Which of 13 films that contain phosphorus has an ionisation energy of 5.696 eV, within 0.090 eV? The ionisation energy is calculated with PBEsol in the unnamed plane-wave code, one candidate at a time.

Earlier calculations give the mean nearest-neighbour distance for every candidate, as listed below.

| candidate | crystal structure | film | mean nearest-neighbour distance (Å) |
|---|---|---|---|
| AlIn2SbP2(100) | Imm2 | 6.3 Å | 2.5061 |
| BaZn2P2(100) | I4/mmm | 4.0 Å | 2.4545 |
| AlInSbP(11-20) | R3m | 8.4 Å | 2.4989 |
| AlGa4InAs2P4(010) | Cm | 5.9 Å | 2.3798 |
| In4AsP3(11-20) | P3m1 | 6.3 Å | 2.5353 |
| Sr2ZnAsP(100) | Cmc2_1 | 8.4 Å | 2.5971 |
| Ba2CuP2S2O6(001) | – | 13 Å, S at the surface | 1.8214 |
| GaIn2P3(11-20) | P3m1 | 6.1 Å | 2.4317 |
| In5Sb2P3(100) | I-4m2 | 4.3 Å | 2.5520 |
| AlP(110) | zinc blende | 13.6 Å | 2.3471 |
| AlGaInSb2P(110) | C222_1 | 11.5 Å | 2.5590 |
| Al2GaAs2P(11-20) | P3m1 | 5.9 Å | 2.3920 |
| AlIn4Sb2P3(010) | R3m | 6.4 Å | 2.5370 |

Earlier results for films that contain phosphorus show that those with a larger mean nearest-neighbour distance mostly have a lower ionisation energy. This trend guided the choice of candidates.

1. The search starts with In4AsP3(11-20), which gives 5.438 eV.
2. This is too low, so a crystal with a smaller mean nearest-neighbour distance is next: BaZn2P2(100), at 2.4545 Å. It gives 3.445 eV.
3. The result for BaZn2P2(100) moved away from the target, against the rule of thumb. So the mean nearest-neighbour distance is not all that counts, and the search goes on. Since the value is below the target, Ba2CuP2S2O6(001) is chosen for its smaller mean nearest-neighbour distance of 1.8214 Å. Its result is 6.433 eV.
4. The result exceeds the target. AlGa4InAs2P4(010), whose mean nearest-neighbour distance is larger at 2.3798 Å, follows and gives 5.286 eV.
5. The target lies above this value, so AlP(110), at a smaller mean nearest-neighbour distance of 2.3471 Å, is calculated next: 5.721 eV.

This crystal meets the target of 5.696 eV, so the search stops here.